Adjustment of the mean nearest-neighbour distance of LiMoSO (R3m) by variation of the pressure

The question is at which pressure the mean nearest-neighbour distance of LiMoSO (R3m) reaches 2.0996 Å, within 0.0030 Å. It is answered by PBEsol calculations in VASP 6.6.1. Runs can be performed at the following settings only: 0, 5, 10 and 15 GPa.

A starting run at 0 GPa yields 2.1342 Å. It is known that pressure usually brings the atoms closer together. With the current value too high, the search was therefore moved to 10 GPa, which gave 2.0996 Å. 2.0996 Å at 10 GPa is within the tolerance, so the target is met.